Finding a crystal with a chosen effective hole mass among crystals that contain aluminium

Among 10 crystals that contain aluminium, one with an effective hole mass of 0.731 mₑ (tolerance 0.020 mₑ) is sought. Candidates are calculated one after the other with HLE17 in VASP. The geometries were taken from an earlier relaxation with r2SCAN. Previous calculations have established the minimum direct gap of each candidate. These values are collected here.

| candidate | structure | minimum direct gap (eV) |
|---|---|---|
| Al3Ga2As3P2 | R3m | 1.7 |
| Al4AsP3 | Amm2 | 2.6 |
| Al3In2As3P2 | R3m | 1.2 |
| Al2PN | Pmc2_1 | 1.4 |
| Al2GaAs2P | I-4m2 | 2.0 |
| ScAlSb2O6 | R3m | 4.1 |
| AlInAsP | P3m1 | 1.1 |
| Al2GaBiAs2 | I-4m2 | 0.4 |
| Al2GaSbAs2 | I-4m2 | 1.1 |
| AlGa2In2P5 | R3m | 1.3 |

Since earlier results for crystals that contain aluminium show that a larger minimum direct gap mostly goes with a larger effective hole mass, the minimum direct gap serves as a guide in this search. The search begins with Al3In2As3P2. Its calculated effective hole mass is 0.285 mₑ. Since the value is too low, the next candidate is Al2GaAs2P, with a larger minimum direct gap of 2.0 eV. Its result is 0.292 mₑ. This is too low, so a crystal with a larger minimum direct gap is next: Al4AsP3, whose minimum direct gap is 2.6 eV. It gives 0.422 mₑ. From a linear estimate through the last two results, the target lies near a minimum direct gap of 4.0 eV. The closest remaining candidate is ScAlSb2O6, at 4.1 eV, which gives 1.826 mₑ. Taken together, the results and the search rule indicate that the wanted crystal should have a minimum direct gap in the range from 2.6 eV to 4.1 eV. None of the untried candidates has a minimum direct gap in this range, so the search stops here. Of all crystals computed, Al4AsP3 came closest, with 0.422 mₑ.